**Crystals that contain silicon: selection by maximum zone-centre phonon frequency without LO shift**

One of 10 crystals that contain silicon is to be found whose maximum zone-centre phonon frequency without LO shift is 585.46 cm⁻¹, to within 20.00 cm⁻¹. PET-OMat-S calculations in UPET 0.3.1 treat one candidate at a time.

The mean atomic mass of each candidate is already known:

| candidate | mean atomic mass (u) |
|---|---|
| ZrTiW2Si4 (Pmm2) | 77.39 |
| WMoSi2Ge2 (P4mm) | 80.20 |
| Zr2PdPtSiGe (Pmm2) | 97.44 |
| Si6SnC7 (I-4m2) | 26.52 |
| Ti3Si3N8 (P-6) | 24.28 |
| CoNiPtSi6 (Imm2) | 53.47 |
| NiPt5Si3 (Amm2) | 124.26 |
| Ti2SiN (R-3m) | 34.46 |
| Ni2RuSi6 (Immm) | 43.00 |
| TiFePdSi2 (I-4m2) | 53.26 |

Earlier results for crystals that contain silicon show that those with a higher mean atomic mass mostly have a lower maximum zone-centre phonon frequency without LO shift. This guides the choice.

First candidate: TiFePdSi2, with 539.57 cm⁻¹. The result is below the target. A lower mean atomic mass is needed, so Ni2RuSi6 (43.00 u) comes next and gives 373.69 cm⁻¹. Ni2RuSi6 moved the result away from the target, against the rule of thumb. So mean atomic mass is not all that counts. The search continues. Since the value is too low, the next candidate has a lower mean atomic mass: Ti3Si3N8, with 24.28 u. Result: 930.66 cm⁻¹. A straight line through the last two results puts the target at a mean atomic mass of about 35.88 u. Of those left, Ti2SiN (34.46 u) is nearest and gives 587.43 cm⁻¹. This is the crystal sought, and the search stops here after four runs.